This search looks for the pressure that gives Rb12IBr10Cl (C2/m) a density of 3.862 g/cm³, within 0.040 g/cm³. All runs use r2SCAN in VASP. Runs can only be done at the following settings: 0, 1.5, 3 and 4.5 GPa.

At 4.5 GPa, the first calculation gives 4.593 g/cm³.

Given that pressure raises the density, and with the last value too high, the search moves on to 3 GPa. That run gives 4.398 g/cm³.

Drawing a straight line through the last two results puts the target near -1.1 GPa. We run the closest setting, 0 GPa, and get 3.871 g/cm³.

The target of 3.862 g/cm³ is met within the tolerance, and the search ends here.